Search over biaxial strain in the (110) plane for a given phonon-limited hole mobility at 300 K normal to the strained plane of BP (zinc blende)

For BP (zinc blende), the phonon-limited hole mobility at 300 K normal to the strained plane depends on the biaxial strain in the (110) plane. Runs with PBEsol in Quantum ESPRESSO 7.5 find the biaxial strain in the (110) plane that gives 741 cm²/(V s), within 100 cm²/(V s). For the mobility, the bands were fitted to HSE06 in VASP, and the electron–phonon couplings come from a GGA in Quantum ESPRESSO. Runs are possible only at -0.75, 0, +0.75 and +1.5 %.

Start at 0 %. The run gives 1021 cm²/(V s). Too high. With one run, the way to go is unclear. The second run, at +1.5 %, gives 5484 cm²/(V s). The last step went the wrong way. The next run is at −0.75 %, on the other side. It gives 735 cm²/(V s). The result is close enough to the target. No further run is needed. Interpolation between the runs puts exactly 741 cm²/(V s) at about −0.734 %.